We look for the biaxial strain in the (010) plane at which the strain normal to the plane of ZrHf2TiO8 (Cmmm) equals 0.54 %, allowing a tolerance of 0.10 %. The answer comes from calculations with PBEsol in VASP 6.6.1. Keep in mind that runs exist only for -2.4, -1.2, +1.2 and +2.4 %, so the answer must be one of these settings.

The search starts at +1.2 %, and the value there is −0.51 %. The value so far is too low. Since a crystal that is stretched in a plane usually gets thinner across it, the next setting to try is −2.4 %, which gives 1.04 %.

A straight line through the last two runs reaches the target at about −1.2 %. The nearest available setting is −1.2 %, which gives 0.52 %. This meets the target within the tolerance, and the search stops after three runs.